The goal is a maximum zone-centre phonon frequency without LO shift of 627.5 cm⁻¹, within 10.0 cm⁻¹, among 9 crystals of space group P4_2/mmc. We calculate candidates one by one with PBEsol in VASP. For each candidate, we already know the mean nearest-neighbour distance from previous calculations. The table collects these values.

\begin{tabular}{lr}
\hline
candidate & mean nearest-neighbour distance (Å) \\
\hline
CoO & 1.8543 \\
PtS & 2.3062 \\
PdO & 2.0207 \\
CuS & 2.2680 \\
ReW3 & 2.5730 \\
ZnO & 2.0043 \\
PtO & 2.0371 \\
CuO & 1.9303 \\
ZrH & 2.0256 \\
\hline
\end{tabular}

We choose candidates using a trend from earlier results for crystals of space group P4_2/mmc: where the mean nearest-neighbour distance is larger, the maximum zone-centre phonon frequency without LO shift is mostly lower.

Our first calculation, for CuO, yields 542.4 cm⁻¹. The result is too low. Next comes CoO, whose mean nearest-neighbour distance is smaller at 1.8543 Å, and it yields 624.2 cm⁻¹. This is the crystal we look for, and no further candidates are needed.